Among 14 crystals of space group Cm, we look for one with a longitudinal speed of sound of 6.1 km/s within 0.1 km/s, calculating candidates one at a time with PET-OMat-S in UPET. The table lists the mean nearest-neighbour distance of each candidate from previous calculations.

| candidate | mean nearest-neighbour distance (Å) |
|---|---|
| Zr7HfS4 | 2.6550 |
| Co2Ni | 2.4648 |
| Ga4BiSbAsP | 2.5042 |
| Zr7HfC3N5 | 2.2942 |
| TiTa3Nb2C3 | 2.1768 |
| Ta2W4C3N3 | 2.2001 |
| Al2Ga3Sb3N2 | 2.1930 |
| AlIn3Bi2As2 | 2.6690 |
| AlIn2SbAs2 | 2.5943 |
| CdCu2PbTeS3 | 2.4216 |
| Ni3PtW | 2.5578 |
| Nb3WC2 | 2.1665 |
| Cd6Te3SeS2 | 2.6721 |
| Co2Ni3Cu2 | 2.4595 |

Among crystals of space group Cm, a larger mean nearest-neighbour distance has mostly gone with a lower longitudinal speed of sound in earlier results. The choice is guided by this.

1. The search begins with Ga4BiSbAsP, with a longitudinal speed of sound of 4.0 km/s.
2. The value falls short of the target, so TiTa3Nb2C3, with a smaller mean nearest-neighbour distance of 2.1768 Å, comes next and gives 5.6 km/s.
3. Being too low, the result calls for a smaller mean nearest-neighbour distance. Nb3WC2, with 2.1665 Å, gives 6.1 km/s.

This crystal matches the target of 6.1 km/s within tolerance and is the one sought, found after three runs.